### Adjustment of biaxial strain in the (111) plane to reach a target volume per atom in Al (fcc)

The search concerns Al (fcc) and asks which biaxial strain in the (111) plane brings its volume per atom to 15.776 Å³, within 0.020 Å³. The answer is obtained from r2SCAN calculations in the unnamed code. Calculations are available only at -0.8, 0, +0.8 and +1.6 %.

Starting at 0 %, the calculation gives 15.928 Å³.

The value obtained so far is too high. Since stretching a crystal usually gives it more volume, the next setting is −0.8 %, which gives 15.781 Å³.

With this result inside the tolerance, the search is complete after two runs.